## Which of the crystals of space group I-4m2 has the wanted elastic constant C33

Which of 12 crystals of space group I-4m2 has an elastic constant C33 of 185 GPa, within 10 GPa? We calculate the elastic constant C33 for one candidate at a time with SevenNet-0 in SevenNet.

Each candidate's volume per atom, taken from earlier calculations:

```
candidate  volume per atom (Å³)
Si4Ge5Pb                  24.11
AlIn6As7                  28.66
NbAl2Ru                   15.52
TiNbAl2                   16.74
Al3As2P                   22.55
AlGa2P3                   20.89
ZrNbSi2O8                 11.12
HfVNiSi2                  14.58
Hf2SiGeO8                 11.43
Zr2SiGeO8                 11.78
Ti2SiGeO8                 10.42
In5Sb3P2                  32.30
```

A guide for crystals of space group I-4m2: when the volume per atom is larger, the elastic constant C33 is mostly lower. Earlier results show this.

The first candidate is HfVNiSi2. Its elastic constant C33 comes out as 256 GPa. The value is too high. Next comes TiNbAl2, whose volume per atom is larger, at 16.74 Å³. It gives 182 GPa. This is the crystal we looked for.